Setting the band gap of Ba3ZnP2O (P4/mmm) by pressure

For Ba3ZnP2O (P4/mmm), the pressure is sought that brings the band gap to 1.657 eV, within 0.020 eV, using evGW@r2SCAN calculations in VASP 6.6.1. The crystal structures were relaxed beforehand with HSE06. Calculations are available only at 0, 1.5, 3 and 4.5 GPa.

Run one, at 4.5 GPa: 1.258 eV.
Since the first run sat at the edge of the available settings and fell short of the target, the search can move in one direction only. 1.5 GPa comes next and yields 1.536 eV.
By a linear estimate the target lies at about 0.2 GPa. The run at 0 GPa, the nearest setting, gives 1.665 eV.
The result lies close enough to 1.657 eV, within the tolerance, and the search is complete.